For VSnS4 (P2/m), we look for the strain along [001] under uniaxial stress that gives a transverse strain of 0.355 %, accepting a deviation of 0.050 %. The runs are done with VASP at the PBE+D3(BJ) level. The runs can only be carried out at the following settings: -1.6, -0.8, +0.8 and +1.6 %.

Run 1 is made at -0.8 %. Result: 0.259 %. Known from physics: a crystal that is stretched in one direction usually shrinks across it. With the current value too low, the search moves to -1.6 % and obtains 0.530 %. No available setting meets the tolerance. The target of 0.355 % falls between the results for the neighbouring settings -1.6 % and -0.8 %, yet both miss it by too much. Closest is -0.8 %, which gave 0.259 %. Interpolating linearly between the two results, the target would be reached at about -1.08 %.